## Ta5Ge3 (I4/mcm): reaching a target volume per atom by varying the biaxial strain in the (001) plane

The task is to find the biaxial strain in the (001) plane at which Ta5Ge3 (I4/mcm) has a volume per atom of 17.28 Å³. A deviation of 0.04 Å³ is allowed. Each run uses PET-MAD-S 1.6 in UPET 0.3.1. The runs are limited to 0, +1.2, +2.4 and +3.6 %.

The first run is at 0 %. It gives 16.51 Å³.
The result so far is too low. We know that stretching a crystal usually gives it more volume. So the next run uses +1.2 %. It gives 16.77 Å³.
A straight line through the last two runs reaches the target at about +3.6 %. The nearest available setting is +3.6 %. It gives 17.30 Å³.
This result matches 17.28 Å³ within the tolerance. So the search is complete.